# Finding the share of Fe replaced by Pd at which Fe2CoNi (P-6m2) reaches the wanted lattice parameter a

We look for the share of Fe replaced by Pd at which Fe2CoNi (P-6m2) has a lattice parameter a of 2.61 Å, within 0.01 Å. All runs use PBE in VASP. Calculations can be run at 0, 33.3, 50, 83.3 and 100 % and at no other settings.

Run 1 at 83.3 % gives 2.67 Å. Too high. One point gives no direction, so the second run is at 33.3 %, giving 2.59 Å. A linear estimate from the last two runs puts the target near 46 %. We run at 50 %, the closest available setting, and get 2.61 Å. This is close enough to the target, and the search ends after three runs.